## Search among crystals of space group R3m for a specified band gap

We sought, among 14 crystals of space group R3m, a crystal with a band gap of 0.90 eV, within 0.04 eV. The band gap was calculated for one candidate at a time with rev-vdW-DF2 in CP2K. All calculations used structures that had been relaxed beforehand with PBE+D3(BJ).

The table below lists the candidates together with their mean atomic mass, which is known in advance.

```
candidate    mean atomic mass (u)
ZnSiN2                      30.37
ReSeS                       99.08
ReW3Se4S4                   98.49
TaSeS                       97.33
NbS2                        52.34
In2PBr                      85.13
BiSb3Te3Se3                119.40
Zn2PI                       72.16
ScSbTe2Se                  100.18
W4SeS7                      86.56
In2PI                       96.88
ZnSnSe2                     85.51
In2PCl                      74.02
Re3WSe4S4                   98.88
```

Earlier results for crystals of space group R3m show that those with a higher mean atomic mass mostly have a smaller band gap, and this trend was used to guide the choice of candidates. We began with BiSb3Te3Se3, obtaining a band gap of 0.26 eV. As the result falls short of the target, we turned to W4SeS7, whose mean atomic mass is lower (86.56 u). The calculated value is 0.90 eV. This crystal is therefore the one sought, and the search ends here.